**Setting the change in volume per atom of W2MoS9 (Cmmm) by adjustment of pressure**

Calculations with r2SCAN in the unnamed plane-wave code are used to find the pressure that brings the change in volume per atom of W2MoS9 (Cmmm) to -1.930 % within 0.200 %. Only the following settings can be evaluated: 1, 2, 3 and 4 GPa.

The first run, at 1 GPa, gives -1.295 %.

With the first run at the limit of the range giving too high a value, the remaining settings all lie on one side of it. Of these, 2 GPa is taken next. The result is -2.499 %.

Although the results for 1 GPa and 2 GPa enclose the target of -1.930 %, neither lies within the tolerance, and no setting between them is available. The closest result is -2.499 %, obtained with 2 GPa. A linear estimate puts the required setting at about 1.5 GPa.